The question is this. At what biaxial strain in the (010) plane does the strain normal to the plane of WGeO4 (Pnna) reach -0.472 %, within 0.050 %? We answer it with r2SCAN calculations in VASP. We can only run the calculations at -1, -0.5, +0.5 and +1 %.

A first calculation at +0.5 % gives -0.262 %. The result so far is too high. Physics gives a guide here: a crystal that is stretched in a plane usually gets thinner across it. Following it, we choose +1 % and obtain -0.490 %. This meets the target of -0.472 %. We stop here. Between the runs, interpolation gives about +0.961 % for exactly -0.472 %.